A crystal with a bulk modulus of 103.5 GPa, within a tolerance of 3.0 GPa, is sought among 13 crystals that contain cadmium. Calculations are performed one crystal at a time, with PET-OMat-S in UPET 0.3.1. The mean nearest-neighbour distance of each candidate is known from earlier calculations and is listed below.

```
candidate     structure  mean nearest-neighbour distance (Å)
Cd3WN4           Pmn2_1                                 2.03
MgCd4Te4Se          R3m                                 2.80
Zn3Cd2Se2S3          Cm                                 2.42
Ce4CdCu2Au         Pmmm                                 2.95
MgZn2Cd2CoO6         Cm                                 2.03
Mg3Cd4Te6Se          Cm                                 2.78
Cd3CoAgRu3         P4mm                                 2.71
Zn2Cd2TeSeS2       Amm2                                 2.49
MnAlCdAgO4          I-4                                 1.96
Cd6Te3Se2S         P3m1                                 2.72
Cd5Hg2TeS6          R3m                                 2.59
Mg4CdSe3S2        I-4m2                                 2.54
CdHgSeS            Ima2                                 2.62
```

Among crystals that contain cadmium, a larger mean nearest-neighbour distance has mostly been found together with a lower bulk modulus in earlier results, and the search is guided accordingly.

Starting with Mg4CdSe3S2, a value of 48.1 GPa was obtained. Being below the target, the result points to a smaller mean nearest-neighbour distance. For MnAlCdAgO4 (mean nearest-neighbour distance 1.96 Å), the calculation gave 103.6 GPa. This is within the tolerance of the target, so this crystal is the one sought, and the search was ended after two runs.